Finding the strain along [110] under uniaxial stress at which WMoO6 (P4mm) reaches a target minimum direct gap

The goal is a minimum direct gap of 1.49 eV for WMoO6 (P4mm), within 0.02 eV, by adjusting the strain along [110] under uniaxial stress. The runs below were done with HSE06@PBE in GPAW 26.7.0. For the structures themselves, a relaxation with r2SCAN was done first, and these calculations start from it. The set of settings is fixed at -2.4, -1.6, -0.8 and 0 %, and runs outside that set are not possible.

The first run, at -2.4 %, gives 1.40 eV. The first run used a setting at one end of the range, and its value came out too low. That leaves only the settings on one side, so the next run uses -0.8 %. It gives 1.62 eV.

A linear estimate based on the last two runs suggests -1.75 %. The closest setting is -1.6 %, and the calculation there gives 1.48 eV. That falls within the tolerance around the target, which ends the search.